Using UPET 0.3.1 with PET-OMAD-S, candidates from 14 crystals that contain boron are calculated one by one until one has a Young's modulus of 429.76 GPa within 10.00 GPa.

Listed below is the formation energy for each candidate, taken from earlier calculations.

```
candidate	structure	formation energy (eV/atom)
TiTa2B6	R-3m	-0.8848
BSb	zinc blende	0.3607
In4B2Sb3P3	P3m1	0.1154
NbMoB4	P6/mmm	-0.5485
AlInB3N5	Cm	-0.7338
KBC7	Amm2	-0.0994
Al2B4Sb2AsP3	Cm	0.0051
B12Bi2SbAs3P6	Pm	0.0328
ScTaB2	Pmn2_1	-0.7104
AlGa2BAs4	P3m1	-0.1083
V10SiPbB4	I422	-0.4829
Al5BP6	Cm	-0.4247
InBP2	P3m1	0.1285
InBSbAs	R3m	0.2175
```

Guiding the choice is a trend from earlier results for crystals that contain boron: those with a higher formation energy mostly have a lower Young's modulus. With B12Bi2SbAs3P6 as the starting point, the result is 232.59 GPa. Too low. Turning to a lower formation energy, the next candidate is NbMoB4 (-0.5485 eV/atom), which gives 433.18 GPa. That matches the target of 429.76 GPa, so this is the crystal the search was looking for. Total: two runs.